## Selecting from crystals of space group P2/m by degree of spin polarisation near the Fermi level

Target: a degree of spin polarisation near the Fermi level of 59 % ± 3 %, sought among 12 crystals of space group P2/m. Each candidate is a separate PBE+D3(BJ) calculation in GPAW. Values of volume per atom from earlier calculations are listed for every candidate below.

```
candidate  volume per atom (Å³)
VInSe4                     22.0
FeCoO4                     10.4
VBiSe4                     23.1
TaVTe4                     24.7
HfVS4                      18.9
VPtSe4                     20.0
VPtS4                      17.4
HfVSe4                     21.5
VSbSe4                     22.5
VBiTe4                     28.3
VAlSe4                     20.2
NbVSe4                     19.9
```

Earlier work on crystals of space group P2/m suggests that their volumes per atom and degrees of spin polarisation near the Fermi level mostly move in opposite directions, a larger volume per atom going with a lower degree of spin polarisation near the Fermi level. That guided the selection here.

VBiSe4 is calculated first and gives 46 %. As the result falls short of the target, the next candidate has a smaller volume per atom. VAlSe4 (20.2 Å³) yields 39 %. Against expectation, VAlSe4 took the result away from the target. Clearly more than volume per atom is involved. The search proceeds with the remaining candidates. With the result too low, the next choice is VPtS4, which has a smaller volume per atom (17.4 Å³). The calculation gives 76 %. On a linear estimate the target corresponds to a volume per atom of about 18.7 Å³. Among those left, HfVS4 lies closest with 18.9 Å³. Its result is 87 %. HfVS4 did not follow the expected tendency and moved away from the target, so volume per atom is only a partial guide. Further candidates follow. With the result too high, the next choice is VPtSe4, which has a larger volume per atom (20.0 Å³). The calculation gives 60 %. As this is close enough to the target of 59 %, no further crystals were examined.